## Adjusting the pressure to set the lattice parameter c of SiGe (Cm)

The search concerned SiGe (Cm): at which pressure would its lattice parameter c be 6.44 Å, within 0.01 Å? It was carried out with PET-MAD-S 1.6 in UPET. Calculations could be performed at 0, 1, 2 and 3 GPa, and at these settings alone.

Starting at 0 GPa, the calculation gave 6.47 Å. The current result was too high. As pressure usually shortens the lattice parameters, the setting was moved to 2 GPa, where the value came out at 6.42 Å. A straight line through the last two runs reached the target at about 1.2 GPa. The nearest available setting was 1 GPa, which gave 6.44 Å. With this value inside the tolerance, the search was complete after three runs.

All calculations mentioned in this section appear below, listed in the sequence in which they were run.

| pressure (GPa) | c (Å) |
|---|---|
| 0 | 6.47 |
| 2 | 6.42 |
| 1 | 6.44 |